To find which of 11 crystals of two elements has a minimum direct gap of 1.92 eV, within 0.20 eV, we run LDA calculations in Elk on one candidate at a time. The structures used here come from an earlier relaxation with PBE, a different method.

We already have the mean atomic mass for all of them, as listed below.

| candidate | structure | mean atomic mass (u) |
|---|---|---|
| HfO2 | I4_1/amd | 70 |
| PbTe | rock salt | 167 |
| YF3 | ReO3 type | 36 |
| MgF2 | fluorite | 21 |
| PbS | rock salt | 120 |
| PbSe | rock salt | 143 |
| TlI | rock salt | 166 |
| SnC | wurtzite | 65 |
| SiO2 | I-42d | 20 |
| BaO | rock salt | 77 |
| SnC | zinc blende | 65 |

We can use a trend from earlier results: in crystals of two elements, a higher mean atomic mass usually comes with a smaller minimum direct gap.

Candidate one is PbTe, and its minimum direct gap is 0.74 eV. Too low. We pick a crystal with a lower mean atomic mass, PbSe (143 u), and get 0.32 eV. PbSe does not follow the rule of thumb, since its result is further from the target. So mean atomic mass is only a rough guide, and the search continues. Since the value is too low, the next candidate has a lower mean atomic mass: PbS with 120 u, giving 0.35 eV. That is too low, so the next crystal should have a lower mean atomic mass: HfO2, with 70 u. It gives 4.48 eV. Too high. We pick a crystal with a higher mean atomic mass, BaO (77 u), and get 1.96 eV. So this is the crystal we wanted, found after five runs.